The lattice parameter a of TaAlRu2 (Heusler) as a function of pressure

We ask at which pressure the lattice parameter a of TaAlRu2 (Heusler) reaches 6.08 Å, within 0.01 Å, and answer with PBE calculations in SIESTA 5.4.2. Runs are available at 0, 5, 10 and 15 GPa and at no other setting.

At 0 GPa, the first calculation yields 6.19 Å. With the value too high, the study turns to the side that the physics favours, because pressure usually shortens the lattice parameters. It runs 5 GPa and obtains 6.15 Å. Drawing a straight line through the last two results places the target near 13.8 GPa. We take 15 GPa, the nearest setting we can use, and obtain 6.08 Å. This falls inside the tolerance, and no further run is needed.